**Matching a target formation energy across crystals of space group Imm2 that contain selenium**

This page follows a search among 9 crystals of space group Imm2 that contain selenium for a formation energy of −0.5229 eV/atom, within 0.0300 eV/atom. Each candidate gets its own PBEsol calculation in GPAW 26.7.0. Previous calculations supply the volume per atom for all candidates. We list them here.

\begin{tabular}{lr}
\hline
candidate & volume per atom (Å³) \\
\hline
Sc2GeSeS3 & 20.6 \\
Mg2Cd3SeS4 & 19.4 \\
Mg2Sn3SeS4 & 22.0 \\
Sn5Te2Se2S & 27.5 \\
ZrHfSi2SeS & 17.2 \\
MgHg2Te2Se & 31.9 \\
Zn2HgSe3 & 24.3 \\
In4Cu4Se5S3 & 22.8 \\
Cd2HgSeS2 & 26.0 \\
\hline
\end{tabular}

The choice of candidates follows earlier results for crystals of space group Imm2 that contain selenium, in which those with a larger volume per atom mostly show a higher formation energy.

First comes Sc2GeSeS3, with a result of −1.3581 eV/atom.

We need a higher result, so we take MgHg2Te2Se, with a larger volume per atom of 31.9 Å³. The calculation gives −0.4440 eV/atom.

The result is too high. Next comes Sn5Te2Se2S, whose volume per atom is smaller at 27.5 Å³, and it yields −0.3498 eV/atom.

The result for Sn5Te2Se2S moves away from the target, against the rule of thumb, so the volume per atom does not decide everything. We need a lower result, so we take Zn2HgSe3, with a smaller volume per atom of 24.3 Å³. The calculation gives −0.5145 eV/atom.

Zn2HgSe3 meets the target with −0.5145 eV/atom, after four runs.